GaAs (wurtzite) and the pressure needed for a target band gap

We look for the pressure that brings the band gap of GaAs (wurtzite) to 0.74 eV, within 0.01 eV, using PBEsol+D3(BJ) calculations in GPAW. Each candidate setting must come from this list: 0, 1.5, 3, 4.5 and 6 GPa.

Starting at 3 GPa, we get 0.80 eV.

That is too high, and one run does not show which way to go, so we try 1.5 GPa. It gives 0.74 eV.

This result lies close enough to the target of 0.74 eV, and the search ends after two runs.